**The biaxial strain in the (001) plane at which CrAlCo2 (Heusler) reaches a chosen density**

We look for the biaxial strain in the (001) plane that brings the density of CrAlCo2 (Heusler) to 6.998 g/cm³, allowing a deviation of 0.007 g/cm³. Each run uses PET-OMat-S in UPET. The available settings are 0, +0.8, +1.6 and +2.4 %, and no other values can be run.

We start at 0 %. The result is 7.041 g/cm³. It is known that stretching a crystal usually lowers its density. Since the value so far is too high, this points the search toward +0.8 %, and that setting gives 6.994 g/cm³. No more runs are needed, since this result is within the tolerance of the target.